For ScN (rock salt), I want the share of N replaced by C that puts the density at 3.931 g/cm³, within 0.030 g/cm³. The runs use PBEsol in VASP 6.6.1. I can give results for 0, 25, 50, 75 and 100 % only, since these are the settings at which runs are possible.

The first run, at 25 %, gives 4.225 g/cm³.

The result lies above the target, but the direction is not yet clear from one run, so I try 50 %. That gives 4.076 g/cm³.

A linear estimate from the last two runs puts the target near 74 %, so I run at 75 %, the closest available setting. It gives 3.930 g/cm³.

This is within the tolerance, so I stopped after three runs.